In this example we ask at which biaxial strain in the (001) plane the maximum zone-centre vibration frequency of WO3 (P4/ncc) reaches 1033.3 cm⁻¹, within 0.8 cm⁻¹. We answer the question with calculations using MACE-MPA-0 in MACE. In the present case, a calculation can be run at -2, -1, 0 and +2 % only.

The first run, at +2 %, gives 1014.3 cm⁻¹.

With the first run at an end of the range and its result too low, the remaining candidates lie on one side. −1 % is run next and gives 1035.4 cm⁻¹.

The runs at −1 % and +2 % lie on either side of the target. We therefore choose 0 %, which lies between them, and obtain 1033.4 cm⁻¹.

At 0 % we obtain 1033.4 cm⁻¹, which is within the tolerance. The search is complete after three runs.

To close this part, the runs are shown once more in a single table, in the order in which they were done.

\begin{tabular}{lr}
\hline
strain (\%) & max. vibration at Γ (cm⁻¹) \\
\hline
2 & 1014.3 \\
-1 & 1035.4 \\
0 & 1033.4 \\
\hline
\end{tabular}